The aim is to find which of 10 crystals of space group C2/m that contain molybdenum has a mean nearest-neighbour distance of 2.7161 Å, within 0.0200 Å. The mean nearest-neighbour distance is calculated for one candidate at a time with LDA in SIESTA. For every candidate, the mean atomic mass is known beforehand, as shown below.

```
candidate,mean atomic mass (u)
MoP2,52.63
TiNbMo2,83.17
NbMoS4,52.85
Nb2WMo2,112.31
ReMoS4,68.40
Mo2Se3S,76.81
Ta5MoC6,89.40
WMoSe4,99.28
W6Mo,171.28
HfTi2MoC4,52.28
```

The choice was guided by earlier results for crystals of space group C2/m that contain molybdenum, among which those with a higher mean atomic mass mostly also have a larger mean nearest-neighbour distance. Starting with MoP2, the calculated mean nearest-neighbour distance is 2.3749 Å. The value lies below the target. The next candidate, Nb2WMo2, has a higher mean atomic mass of 112.31 u and gives 2.7085 Å. This is within the tolerance, and the search ended after two runs with this crystal.